Setting the Fermi velocity of Al2CoRu (P4/mmm) by adjusting the strain along [001] under uniaxial stress

The aim is to find the strain along [001] under uniaxial stress giving Al2CoRu (P4/mmm) a Fermi velocity of 4.12 ×10⁵ m/s, accurate to 0.03 ×10⁵ m/s. Each run is a WC calculation in Elk 10.4.9. The geometries used here come from an earlier relaxation with PBEsol. The set of possible runs is fixed: -3, -1.5, 0, +1.5 and +3 %.

The first run, at 0 %, gives 3.91 ×10⁵ m/s.

That is too low, and a single run does not show which way to go, so a second run is made at +1.5 %. It gives 4.03 ×10⁵ m/s.

From a straight line through the last two runs, the target should lie near +2.6 %. A run at +3 %, the nearest setting on offer, gives 4.14 ×10⁵ m/s.

The result lies within the tolerance, which ends the search after three runs.